Finding the biaxial strain in the (010) plane that gives FeSe2 (Pnnm) the wanted minimum direct gap

Which biaxial strain in the (010) plane gives FeSe2 (Pnnm) a minimum direct gap of 2.474 eV, within 0.006 eV? Calculations with B3LYP in VASP 6.6.1 will tell us. Just so it's clear where the structures come from, they had been relaxed with PBE beforehand, not with the method used for these values. Here the choice is fixed in advance: a run is possible at -1, 0, +1 and +2 % and at no other setting.

First we try +2 %, which gives 2.393 eV. Because the first run used an extreme setting and undershot, every remaining candidate lies on the same side. Next up is 0 %, and it comes out at 2.478 eV. That is within the tolerance, so we stop. Between the runs, an interpolation puts exactly 2.474 eV at about +0.09 %.